For LaH2 (fluorite), the pressure is varied until the phonon-limited resistivity at 300 K equals 19.63 μΩ cm within 0.20 μΩ cm. Each run is an r2SCAN calculation in the unnamed plane-wave code. The set of permitted settings is 0, 2.5, 5 and 10 GPa. Runs outside this set are not possible.

The search starts at 0 GPa, which gives 21.68 μΩ cm.

Result of the first run, made at an extreme setting: too high. This leaves settings on one side only. 5 GPa is run next and gives 18.39 μΩ cm.

By a linear estimate, the target lies at about 3.1 GPa. Running at the nearest available setting, 2.5 GPa, gives 19.77 μΩ cm.

This is within tolerance of the target, and the search ends.